Among 12 crystals of space group Pm-3m, the workflow searches for one with a bulk modulus of 43 GPa within 2 GPa. The bulk modulus is obtained from rev-vdW-DF2 calculations in CP2K 2026.2, one candidate at a time.

The table below lists the mean nearest-neighbour distance of each candidate, taken from earlier calculations.

| candidate | mean nearest-neighbour distance (Å) |
|---|---|
| Sc3InC | 2.452 |
| Sc3GaGe | 2.706 |
| S | 2.588 |
| Se | 2.838 |
| Sc3GaSi | 2.676 |
| Pb4TeS3 | 3.109 |
| Pb4Te3S | 3.244 |
| Sc3GaC | 2.412 |
| Ti3InC | 2.292 |
| La4Se3S | 3.025 |
| Na4HF3 | 2.330 |
| Sc4Se3S | 2.695 |

For crystals of space group Pm-3m, earlier results indicate that the bulk modulus is mostly lower where the mean nearest-neighbour distance is larger. The search uses this to decide which candidate to try.

The first crystal to be calculated is Sc4Se3S, and the result is 91 GPa. The result is above the target. The search therefore moves to a crystal with a larger mean nearest-neighbour distance, Pb4TeS3 (3.109 Å), which gives 48 GPa. By a straight line through the two latest results, the target lies near a mean nearest-neighbour distance of 3.157 Å. So next is Pb4Te3S, at 3.244 Å: 42 GPa. That meets the target of 43 GPa within the tolerance, and the search stops after three runs.